The task is to find which of 13 crystals that contain zinc has a band gap of 2.82 eV, within 0.10 eV. The band gap is computed with PBE in CP2K, one candidate at a time. Structural relaxation was done separately, with PBEsol, ahead of the calculations reported here. The candidates and their known mean atomic mass are listed below.

| candidate | mean atomic mass (u) |
|---|---|
| MgZn4O5 (I-4m2) | 36.58 |
| Mn2ZnO4 (I4_1/amd) | 34.18 |
| ZnSnO3 (C2/m) | 46.42 |
| SrCaZn4Bi4 (P2/m) | 122.51 |
| ZnAuPt4 (P-6) | 173.78 |
| TiZnO3 (R-3) | 32.25 |
| ZnF2 (P4_2/mnm) | 34.46 |
| ZnSnO3 (R-3) | 46.42 |
| Mg2ZnO3 (Immm) | 27.00 |
| Zn4Cd3Se3S4 (R3m) | 68.85 |
| ZrZn4As2P2 (P4/mmm) | 62.73 |
| Zn2SeS (R3m) | 60.45 |
| Mg3Zn3Se2S4 (R3) | 46.27 |

In earlier results for crystals that contain zinc, candidates with a higher mean atomic mass mostly showed a smaller band gap. That trend guides the selection here.

The first candidate is MgZn4O5, and its band gap comes out at 1.07 eV. The result falls short, so we pick Mg2ZnO3, with a lower mean atomic mass of 27.00 u. Its result is 2.78 eV. This crystal falls within the tolerance of the target, so the search ends with it.